Finding a crystal with a set elastic constant C12 among crystals of space group P6_3mc

One of 9 crystals of space group P6_3mc is wanted whose elastic constant C12 is 41.1 GPa within 3.0 GPa. The elastic constant C12 comes from PET-OMat-S runs in UPET, one crystal per run. The candidates and their mean nearest-neighbour distances, as obtained in earlier calculations:

```
candidate  mean nearest-neighbour distance (Å)
NbAlC2                                  2.0372
ReBC                                    1.9039
Ga5C3N                                  1.9920
MoSi2C3                                 1.9138
Zr3SiC4                                 2.0041
SnC                                     2.1990
CdCu2O3                                 2.0016
Na6MnO4                                 2.2182
Ga4SbN3                                 2.0916
```

Among crystals of space group P6_3mc, a larger mean nearest-neighbour distance has mostly gone with a lower elastic constant C12 in earlier results, and the search uses this.

1. We start with ReBC and obtain 98.7 GPa.
2. Above the target. Next is NbAlC2, whose mean nearest-neighbour distance is larger at 2.0372 Å, with a result of 138.6 GPa.
3. NbAlC2 breaks the rule of thumb: its result lies further from the target, so more than the mean nearest-neighbour distance plays a part. Since that is too high, Na6MnO4, with a larger mean nearest-neighbour distance of 2.2182 Å, is next. Result: 40.7 GPa.

Na6MnO4 meets the target with 40.7 GPa, after three runs.